Adjusting biaxial strain in the (110) plane to set the in-plane stress of Li2GaPt (F-43m)

The question is at which biaxial strain in the (110) plane the in-plane stress of Li2GaPt (F-43m) equals -5.3 GPa, to within 0.4 GPa. It is answered by SevenNet-l3i5 calculations carried out in SevenNet. Runs are available only at the following settings: -3, -1.5, +1.5 and +3 %.

The first run is made at +1.5 % and gives 1.9 GPa.

As more stretching needs more tensile stress, a value that is too high indicates on which side to continue. The next run uses -1.5 % and yields -2.4 GPa.

The last two results, joined by a straight line, put the target near -3.5 %. The run is made at -3 %, the closest available setting, and gives -5.4 GPa.

This meets the target within the tolerance, which concludes the search.